## Which of the crystals that contain carbon has the wanted bulk modulus

Among 11 crystals that contain carbon, one is sought whose bulk modulus lies within 8.0 GPa of 257.3 GPa. Candidates are calculated one after the other, using PET-MAD-S 1.6 in UPET 0.3.1. The formation energies of the candidates come from earlier calculations. They are as follows.

<table>
<tr><th>candidate</th><th>structure</th><th>formation energy (eV/atom)</th></tr>
<tr><td>Zr2HfCN2</td><td>Cmcm</td><td>−1.7117</td></tr>
<tr><td>Hf3CN2</td><td>P-3m1</td><td>−1.7021</td></tr>
<tr><td>GeSn4C3</td><td>P-43m</td><td>0.7680</td></tr>
<tr><td>SiGe6Sn4C</td><td>Cm</td><td>0.2516</td></tr>
<tr><td>TiTa2W2C5</td><td>I4/mmm</td><td>−0.4476</td></tr>
<tr><td>Ge2SnC3</td><td>Imm2</td><td>0.5105</td></tr>
<tr><td>Nb3CN2</td><td>Immm</td><td>−1.0257</td></tr>
<tr><td>Be2C</td><td>antifluorite</td><td>−0.3179</td></tr>
<tr><td>Ti3MoC4</td><td>I4/mmm</td><td>−0.8354</td></tr>
<tr><td>GaIn3Tl4C6</td><td>Pm</td><td>1.1763</td></tr>
<tr><td>ZrTa3C4</td><td>Pmmm</td><td>−0.8136</td></tr>
</table>

For crystals that contain carbon, the bulk modulus mostly falls as the formation energy rises. Earlier results show this. The choice of the next candidate follows it.

The first run is for Be2C. Its bulk modulus is 177.4 GPa.

The result is below the target. The next candidate should have a lower formation energy. Nb3CN2, at −1.0257 eV/atom, gives 274.1 GPa.

A linear estimate from the last two results gives a formation energy of about −0.9027 eV/atom. The closest remaining candidate is Ti3MoC4, at −0.8354 eV/atom. The result is 259.5 GPa.

The crystal meets the target. No further candidates are needed.